**Finding the biaxial strain in the (001) plane for a target density in W3MoO12 (P4)**

At which biaxial strain in the (001) plane does the density of W3MoO12 (P4) come to 6.304 g/cm³? The answer is found by calculations with PBE in the unnamed plane-wave code. A deviation of up to 0.010 g/cm³ is accepted. Runs are possible only at the following settings: -3, -2, -1 and 0 %.

At 0 %, the first run gives 6.130 g/cm³. The value so far is too low. Since stretching a crystal usually lowers its density, the next setting is taken from the side this points to. That setting is -1 %. It gives 6.223 g/cm³. A linear estimate from the last two runs puts the target near -1.9 %. The closest setting that can be used is -2 %. It gives 6.306 g/cm³. The target of 6.304 g/cm³ is reached within the tolerance. The search stops after three runs.